For BN (R3m), the biaxial strain in the (0001) plane is varied until the band gap equals 3.97 eV within 0.01 eV. Each run is an LDA calculation in FLEUR. The crystal structures were relaxed beforehand with a different method, r2SCAN+rVV10. The set of permitted settings is -1, 0, +1 and +2 %. Runs outside this set are not possible.

Starting at 0 %, the calculation gives 3.92 eV. With the value too low and no direction yet known, the next setting is +1 %. Result: 3.86 eV. The last two runs, joined by a straight line, give an estimate of about −0.8 %. The next run is at −1 %, the nearest setting available, and gives 3.97 eV. This satisfies the tolerance, so no further runs are needed. Total: three runs.